We look for the biaxial strain in the (001) plane that brings the density of AlFeCo2 (Heusler) to 7.85 g/cm³, with a tolerance of 0.01 g/cm³. Each run uses LDA in VASP 6.6.1. You can run the calculation only at -3, -2, -1 and 0 %.

Run one uses 0 % and returns 7.73 g/cm³. The current value is too low. From physics we know that stretching a crystal usually lowers its density, so -1 % is the sensible next choice. It yields 7.80 g/cm³. From a linear estimate, the target lies at about -1.7 %. You run the nearest setting, -2 %, which gives 7.85 g/cm³. The value is within the tolerance, and the search ends after three runs.